Here the task is to tune the biaxial strain in the (100) plane until the volume per atom of Na4CuPdF8 (P-1) is 12.880 Å³, within 0.020 Å³. The runs are done with PBEsol in the unnamed code. The settings you can choose from are -1.6, -0.8, 0, +0.8 and +1.6 %, and nothing in between can be run.

Our first run is at 0 %. The result is 12.801 Å³. So far the value is too low. Since stretching a crystal usually gives it more volume, the next run uses +1.6 %, which gives 12.982 Å³.

A straight line through the last two runs reaches the target at about +0.70 %. The nearest available setting is +0.8 %, which gives 12.889 Å³. The result is within the tolerance, and the search is finished after three runs.